We set out to find which of 13 crystals of three elements has a volume per atom of 11.120 Å³, within 0.500 Å³, calculating the volume per atom with r2SCAN in VASP 6.6.1 for one candidate at a time. For each candidate we already had the mean atomic mass, as shown in the following table.

```
candidate  structure  mean atomic mass (u)
Rh2Bi2O7       Fd-3m                 66.89
Ca3Sn2O7        Cmcm                 39.14
ZrHfSi2       P4/mmm                 81.47
Al5Cu3Ag2         Cm                 54.13
Cd2NF          P-3m1                 64.46
SiGe2Sn       P6_3mc                 73.01
Cu3Sn2Bi3       P4mm                131.87
ScB3N4            Cm                 16.68
MgCdSe2         R-3m                 73.66
TiTaMo2       P4/mmm                105.18
Ti3NbO8         C2/m                 30.37
HfGeO4          P321                 52.52
YCo6Ge6       P6/mmm                 67.56
```

Among crystals of three elements, a higher mean atomic mass has generally gone together with a larger volume per atom in earlier results, so the search was steered accordingly.

For Ca3Sn2O7, the first candidate, the volume per atom turned out to be 13.210 Å³. The result was too high. We therefore chose a candidate with a lower mean atomic mass, Ti3NbO8 with 30.37 u, and obtained 10.824 Å³. That matches the target of 11.120 Å³, and the search was complete.